# Screening crystals that contain tin for a target effective hole mass

Sought is the one among 9 crystals that contain tin whose effective hole mass equals 2.2 mₑ within 0.1 mₑ. Each candidate is calculated in turn with r2SCAN+rVV10 using the unnamed plane-wave code. From earlier calculations, the minimum direct gap of every candidate is already known, as listed below.

| candidate | minimum direct gap (eV) |
|---|---|
| Sn4Se3S5 (Cm) | 1.4 |
| TiSnPb2O6 (Fm-3m) | 3.1 |
| Zr3SnPb2O9 (P-3m1) | 2.6 |
| SnTeO4 (Pnma) | 2.2 |
| GeSnS2 (P4mm) | 0.6 |
| Zn2SiSnP4 (I-4) | 1.7 |
| MgSnS2 (P4/nmm) | 1.2 |
| HgSnPb4S6 (P-3m1) | 0.5 |
| SnPbF4 (P4/nmm) | 3.8 |

Since earlier results for crystals that contain tin show a larger effective hole mass mostly where the minimum direct gap is larger, the candidates are chosen with this in mind. A first calculation, for MgSnS2, yields an effective hole mass of 1.2 mₑ. Since the result is too low, the next candidate has a larger minimum direct gap. Zr3SnPb2O9, with 2.6 eV, gives 0.5 mₑ. Contrary to the rule of thumb, the result for Zr3SnPb2O9 is further from the target. The minimum direct gap alone does not settle the matter, and the search proceeds. For SnPbF4, chosen for its larger minimum direct gap of 3.8 eV after a result that was too low, the calculation gives 2.2 mₑ. The target of 2.2 mₑ is met within the tolerance by this crystal, and no further candidates are needed.